Here the question is which of 9 crystals of space group P3m1 reaches a maximum zone-centre phonon frequency without LO shift of 438.57 cm⁻¹ within 30.00 cm⁻¹, answered by calculating one candidate at a time with PET-OMat-S in UPET.

Earlier calculations provide the bulk modulus of each candidate, as given in the table below.

| candidate | bulk modulus (GPa) |
|---|---|
| AlIn5Sb3As3 | 42.3 |
| TaSi4C5 | 199.6 |
| MnMoH | 196.9 |
| NiPdTeSe | 100.9 |
| MoSi3C4 | 204.9 |
| Al3In3As5P | 58.0 |
| Nb2CoCuSn2 | 127.4 |
| Ta2NbMoP4 | 195.0 |
| CdPbTeSe | 31.8 |

Among crystals of space group P3m1, a higher bulk modulus has mostly gone with a higher maximum zone-centre phonon frequency without LO shift in earlier results, and the choice of candidates follows this trend. The first candidate is AlIn5Sb3As3, with a calculated maximum zone-centre phonon frequency without LO shift of 327.76 cm⁻¹. Since the value is below the target, the next choice is Al3In3As5P, whose bulk modulus is higher at 58.0 GPa. The result is 415.15 cm⁻¹. Because this result lies within the tolerance, this crystal is the one sought, identified after two runs.